### Locating, among crystals of space group P-6m2, a crystal of given refractive index

Which of 15 crystals of space group P-6m2 reaches a refractive index of 2.48, within 0.04? To answer this, I computed the refractive index of one candidate at a time with PBE in VASP.

From earlier calculations, I compiled the band gap of all candidates, as listed below.

| candidate | band gap (eV) |
|---|---|
| LiScO2 | 3.0 |
| MgAl2SiO6 | 1.4 |
| Y2Te2S | 0.8 |
| Tl3Br2Cl | 2.1 |
| Cs6IClO2 | 1.6 |
| La2Se2S | 1.3 |
| YHSe | 1.5 |
| KCdCO3F | 1.7 |
| LuBe2N2Cl | 1.0 |
| YBe2N2Cl | 1.1 |
| KSrCO3F | 4.1 |
| MgSc2SiO6 | 2.1 |
| AlGaIn2O6 | 1.6 |
| Mg2ZnO3 | 1.8 |
| TiSiO4 | 3.8 |

For crystals of space group P-6m2, previous results indicate that the refractive index is mostly lower when the band gap is larger. This guided my selection.

The first candidate was MgSc2SiO6, for which I obtained a refractive index of 2.08. With the result too low, I selected YBe2N2Cl, which has a smaller band gap of 1.1 eV. It yielded 2.50. The crystal thus meets the criterion, and the search was complete after two runs.